Calculations at the PET-OMAD-S level in UPET were used to locate the biaxial strain in the (001) plane at which LiIn2CuSe4 (I-4) attains a maximum zone-centre phonon frequency without LO shift of 398.5 cm⁻¹, to within 2.0 cm⁻¹. Runs can be carried out only at -3.6, -2.4, -1.2 and 0 %, with no intermediate settings.

Starting at −2.4 %, we obtain 385.4 cm⁻¹.

This is too low, and since a single run does not show which direction to take, a second run was made at −3.6 %, giving 397.9 cm⁻¹.

The value is within the tolerance, which ends the search.